Matching a volume per atom within crystals that contain tantalum

Among 9 crystals that contain tantalum, one with a volume per atom of 25.0 Å³ (tolerance 0.4 Å³) is wanted. Candidates are calculated singly with rev-vdW-DF2 in VASP 6.6.1. The candidates and their known mean atomic masses are listed here.

| candidate | structure | mean atomic mass (u) |
|---|---|---|
| TaMo3Te7Se | P3m1 | 120 |
| HfTaSnTe6 | P3m1 | 138 |
| TiTaCN | R3m | 64 |
| TaW3Si5 | Cm | 97 |
| TaW2Se4S2 | P3m1 | 103 |
| HfTaSnS6 | P3m1 | 75 |
| HfTaSnSe6 | P3m1 | 106 |
| TaNbTe3S | P3m1 | 115 |
| TaInSe4 | P-6m2 | 102 |

In earlier results for crystals that contain tantalum, the volume per atom is mostly larger where the mean atomic mass is higher. The search relies on this within these crystals.

1. The first candidate is HfTaSnS6, with a volume per atom of 21.3 Å³.
2. Below the target, so the search turns to a higher mean atomic mass. TaW3Si5, at 97 u, yields 14.6 Å³.
3. Contrary to the rule of thumb, TaW3Si5 moved the result away from the target. The mean atomic mass alone does not decide. Since the value is too low, we choose HfTaSnTe6, whose mean atomic mass is higher at 138 u. The result is 29.7 Å³.
4. The last two results, on a straight line, reach the target at a mean atomic mass of about 125 u. We take TaMo3Te7Se (120 u), the nearest remaining, and get 25.0 Å³.

This is the crystal the search was looking for.